# Finding the share of In replaced by Al that gives SrInSn (P6_3/mmc) a chosen volume per atom

For SrInSn (P6_3/mmc), we look for the share of In replaced by Al at which the volume per atom equals 27.71 Å³ within 0.10 Å³. Each run uses PBEsol in VASP. We can run the calculation only at 0, 25, 50, 75 and 100 %.

A first calculation at 75 % returns 28.36 Å³.

The result lies above the target. Since a single run does not show the direction, we try 50 % next and obtain 29.04 Å³.

A straight line through the last two runs reaches the target at about 99 %. The nearest available setting is 100 %, and it gives 27.69 Å³.

This meets the target 27.71 Å³ within the tolerance and ends the search after three runs.